The task: among 12 crystals that contain nitrogen, find one with a minimum direct gap of 4.370 eV, within 0.100 eV. Each candidate takes a PBE calculation in GPAW 26.7.0, run one after another. All structures had first been relaxed with a separate method, rev-vdW-DF2. We already have the mean atomic mass for all of them, as listed below.

```
candidate         mean atomic mass (u)
AlBN2 (P-62m)                     16.5
BN (P-6m2)                        12.4
Ge2NCl (Pmn2_1)                   48.7
B2PN (P-6m2)                      16.7
Ga2B2AsN3 (Pmm2)                  34.8
GaB5P3N3 (P-6m2)                  21.6
GaN (P6_3/mmc)                    41.9
AlB7N8 (Amm2)                     13.4
AlBN2 (P-3m1)                     16.5
Al3GaB2N6 (Cm)                    21.4
AgBiNCl (R3m)                     91.6
BSbN2 (P-3m1)                     40.1
```

In earlier results for crystals that contain nitrogen, the minimum direct gap mostly falls as the mean atomic mass rises, so a higher mean atomic mass points to a smaller minimum direct gap. This guides our choice. First comes Al3GaB2N6: 2.101 eV. This lies below the target. A crystal with a lower mean atomic mass comes next, namely BN (12.4 u), and the result is 4.344 eV. That matches 4.370 eV closely enough, and we have found our crystal.